## Searching crystals that contain oxygen for a target effective electron mass

Using r2SCAN in VASP, the effective electron mass is calculated candidate by candidate until one of the 13 crystals that contain oxygen comes within 0.09 mₑ of 2.62 mₑ. For each candidate, the minimum direct gap is already known from earlier calculations:

```
candidate	structure	minimum direct gap (eV)
MgSn2O5	Cmcm	2.7
Ba2H3NO6	P-62m	3.0
ScOF	P2_1/c	5.2
K3Ta2NbB2O12	Amm2	3.0
MgSiO3	Cm	2.1
Hf3SnPb2O9	P-3m1	2.6
SnS2O6	Pa-3	3.0
MgZnCdO3	Cm	1.2
MgZn4O5	Imm2	1.6
SrBiO3	P2_1/c	1.4
ScAu2BiO4	P-3m1	2.2
GeSn3O8	Pmmm	1.5
ZnSnO3	R-3	2.2
```

Earlier results for crystals that contain oxygen show that those with a larger minimum direct gap mostly have a larger effective electron mass. This guides the choice of candidates. First in line is ScAu2BiO4, with an effective electron mass of 0.52 mₑ. That is too low, so a crystal with a larger minimum direct gap comes next: ScOF, with 5.2 eV. It gives 2.59 mₑ. The search ends here, since this crystal meets the target of 2.62 mₑ.